At what pressure does the lattice parameter b of Ta2O5 (Pmmn) reach 13.10 Å, within 0.01 Å? Calculations with SevenNet-0 in SevenNet answer this. Calculations can be run at 0, 3, 6 and 12 GPa and at no other settings.

The first run, at 0 GPa, gives 13.12 Å.

So far the result is too high. Since pressure usually shortens the lattice parameters, the search moves to 3 GPa. The value there is 13.06 Å.

The results for 0 GPa and 3 GPa lie on either side of 13.10 Å. These two settings are neighbours, so nothing lies between them. Neither is close enough. 0 GPa comes closest, with 13.12 Å. Interpolating in a straight line gives about 1.0 GPa.